We want the mean nearest-neighbour distance of CaPd5 (P6/mmm) to be 2.6822 Å, within 0.0020 Å. The question is which biaxial strain in the (0001) plane gives this. Calculations with PBEsol in the unnamed code answer it. The allowed settings are -1.6, -0.8, 0, +0.8 and +1.6 %. We cannot run a calculation at any other setting.

We start at −0.8 %. The result is 2.6957 Å. The value so far is too high. We know that stretching a crystal usually moves its atoms apart. So the next setting is −1.6 %, on the side this points to. It gives 2.6824 Å. That is within the tolerance, and no further run is needed.